In search of the right share of Sn replaced by Pb: the density of FeSn2 (I4/mcm)

My question here is simple: what share of Sn replaced by Pb brings the density of FeSn2 (I4/mcm) to 9.2 g/cm³, give or take 0.1 g/cm³? To find out, I ran r2SCAN calculations in VASP 6.6.1. The settings available to me were limited to 0, 25, 50, 75 and 100 %.

The first calculation, at 50 %, comes out at 9.8 g/cm³. Too high, but a single run does not show which way the value moves. A second run at 25 % gives 9.2 g/cm³. Since this is within the tolerance, there was no need for another run.